At which thickness of a film with (100) faces does ZnGeN2 (Pna2_1) have a minimum direct gap of 1.589 eV? A deviation of up to 0.030 eV is accepted. The search uses PBEsol calculations run in GPAW. Runs are possible only at the following settings: 5.4, 8.2, 10.9 and 13.6 Å.

The first run is made at 8.2 Å. It gives 1.176 eV.
This is below the target. A second point is needed to see the trend. It is taken at 5.4 Å and gives 1.581 eV.
This matches the target of 1.589 eV closely enough. The search ends.